Which pressure brings the density of Si4Ge2SnC3 (R3m) to 4.474 g/cm³? We accept results within 0.010 g/cm³. Each run is done with SIESTA at the WC level. Runs are only possible at 0, 2, 4, 6 and 8 GPa.

We start at 0 GPa. The result is 4.407 g/cm³.

The last result is too low. The relevant physics is that pressure raises the density. 4 GPa lies on the side this suggests. Its result is 4.549 g/cm³.

From a linear estimate, the target lies at about 1.9 GPa. We pick 2 GPa, the nearest available setting, and get 4.480 g/cm³.

This matches 4.474 g/cm³ within the tolerance. No further runs are needed.

The runs above are summed up in the next table. Rows follow the order of the runs.

```
pressure (GPa)  density (g/cm³)
0                         4.407
4                         4.549
2                         4.480
```